### Matching a wanted substitution energy within bromine-doped crystals

The goal is a crystal with a substitution energy of 0.93 eV. A deviation of up to 0.09 eV is accepted. There are 9 bromine-doped crystals to choose from. We calculate them one by one with PBE in the unnamed code. The table below gives the change in volume per atom of every candidate. These values come from earlier calculations.

\begin{tabular}{lrrr}
\hline
candidate & crystal structure & defect & change in volume (\%) \\
\hline
Mg4TeSe3 & R3m & Br-doped, −3\% biaxial strain in the (0001) plane, cell of 32 atoms & 1.23 \\
GeSnSb2Te5 & Cm & Br-doped, cell of 36 atoms & 0.08 \\
Pb4TeSeS2 & R3m & Br-doped, cell of 32 atoms & 1.10 \\
Lu2TaNbO8 & P2 & Br-doped, cell of 24 atoms & 12.47 \\
BaIF & P4/nmm & Br-doped, cell of 24 atoms & -1.62 \\
Ga2S3 & Cc & Br-doped, cell of 30 atoms & 2.97 \\
HfSeS & R3m & Br-doped, cell of 24 atoms & -0.44 \\
Zn2Cd2SeS3 & P3m1 & Br-doped, cell of 32 atoms & 3.48 \\
Mo6SnS8 & R-3 & Br-doped, cell of 30 atoms & 1.55 \\
\hline
\end{tabular}

Among bromine-doped crystals, earlier results link a larger change in volume per atom to a higher substitution energy in most cases. This guides the search.

Br-doped HfSeS is calculated first. It gives −0.12 eV. Too low. The next candidate should have a larger change in volume per atom. Br-doped Mo6SnS8, at 1.55 %, gives 0.36 eV. A straight line through the last two results puts the target at a change in volume per atom of about 3.91 %. Of the crystals left, Br-doped Zn2Cd2SeS3 comes nearest, with 3.48 %. It gives 0.95 eV. This is the crystal that was sought.